Tuning the lattice parameter a of PdPtSi2 (Pmn2_1) by share of Si replaced by Sb

This protocol describes a search for the share of Si replaced by Sb at which the lattice parameter a of PdPtSi2 (Pmn2_1) equals 3.612 Å within 0.005 Å. All runs use r2SCAN in VASP. No settings other than 0, 6.25, 12.5 and 25 % can be used for a run.

We start at 6.25 % and obtain 3.587 Å. That is too low. With one run we cannot tell which way to go, so a second run is made at 25 %. It gives 3.672 Å. From a linear estimate through the two most recent runs, the target should lie at about 11.8 %. The next run is at 12.5 %, the nearest available setting, and gives 3.610 Å. Since this value is within the tolerance, we stop here, after three runs.